To identify which of 8 films with (11-20) faces reaches an ionisation energy of 5.437 eV, within 0.050 eV, the candidates are calculated in turn with PBEsol in GPAW.

The table below lists the band gap of the candidates as known from earlier calculations.

| candidate | crystal structure | film | band gap (eV) |
|---|---|---|---|
| Ga2PN(11-20) | P3m1 | 5.3 Å | 1.0 |
| TaAgO3(11-20) | R-3c | 11.0 Å | 1.9 |
| GeS(11-20) | R3m | 5.6 Å | 0.5 |
| ZnS(11-20) | P6_3mc | 9.5 Å | 2.5 |
| AlBSbN(11-20) | P3m1 | 6.8 Å | 0.4 |
| GeSnTeS(11-20) | R3m | 8.2 Å | 0.7 |
| CdSe(11-20) | wurtzite | 8.6 Å | 1.6 |
| CdHg2Se3(11-20) | P3m1 | 8.7 Å | 0.8 |

Among films with (11-20) faces, a higher ionisation energy is mostly seen where the band gap is larger, according to earlier results. This guides the selection.

An ionisation energy of 5.676 eV is obtained for the first candidate, TaAgO3(11-20).

This is too high, so a crystal with a smaller band gap is taken next: CdSe(11-20), with 1.6 eV. It gives 5.828 eV.

For CdSe(11-20), the value departs from the target against expectation. Evidently more than the band gap matters, and further candidates are calculated. As the value is too high, Ga2PN(11-20) is calculated next, its band gap being smaller at 1.0 eV. The result is 5.424 eV.

This crystal matches the target of 5.437 eV, and the search is stopped.